We look for the share of Pt replaced by Ni that brings the volume per atom of Pt (fcc) to 12.97 Å³. A deviation of 0.20 Å³ is allowed. The method is PBEsol, in the unnamed plane-wave code. The available settings are 0, 25, 50, 75 and 100 %, and no others.

Start at 25 %. The result is 13.99 Å³. This is too high. One run does not show which way to go. So a second run is made at 0 %. It gives 15.03 Å³. From the last two runs, a straight line puts the target at about 50 %. The nearest setting is 50 %. There we get 12.85 Å³. The value lies within the tolerance, so we stop.